The aim is to find, among 10 films that contain lithium, a crystal whose electron affinity is 2.02 eV to within 0.10 eV. Candidates are calculated one after another using PBE in SIESTA. The structures used here are those obtained from an earlier relaxation with PBEsol.

Values of the band gap, known from earlier calculations, are listed for all candidates below.

```
candidate           crystal structure                     film  band gap (eV)
Li2HfF6(10-10)                  P-31m                    8.6 Å            7.7
Li4PC2N3(110)                    Amm2                    6.0 Å            3.1
Li2TaNbO6(010)                   Amm2                    6.6 Å            3.9
NaLi2Sc3N3Cl3(010)                 Cm                   15.0 Å            3.0
LiBeAs(100)                    P4/nmm                   14.9 Å            1.3
LiBr(001)                           –  14 Å, Li at the surface            5.3
Na3Li3I2Cl4(110)                 P2/m                   10.4 Å            3.5
Sr2LiReO6(100)                   I4/m                   11.0 Å            0.7
Na2Li2TeSe(11-20)                 R3m                    7.1 Å            2.3
Li2NbBiO6(11-20)                  R-3                    7.8 Å            1.0
```

The selection is guided by a trend seen in earlier results for films that contain lithium: those with a larger band gap tend to have a smaller electron affinity.

1. The search starts with Li4PC2N3(110), and the result is 1.55 eV.
2. The value lies below the target. Moving to a smaller band gap, the next choice is Na2Li2TeSe(11-20) (band gap: 2.3 eV), with the result 2.06 eV.

Since the value is sufficiently close to the target of 2.02 eV, this is the crystal that was being looked for. The search required two runs.